### The strain along [001] under uniaxial stress required for a set band gap in TiO2 (P4_2/mnm)

Problem: find the strain along [001] under uniaxial stress for which the band gap of TiO2 (P4_2/mnm) equals 1.819 eV within a tolerance of 0.006 eV. Calculations use PBE in SIESTA. Consider only -2, -1, 0, +1 and +2 %, since runs at any other setting are not possible here.

The first run, at 0 %, gives 1.790 eV. The result falls short of the target. With only one run the direction is unknown, so we calculate at -2 % as well and obtain 1.847 eV. A straight line through the last two runs reaches the target at about -1.0 %. The nearest available setting is -1 %, which gives 1.819 eV. This lies within the tolerance, and the search ends.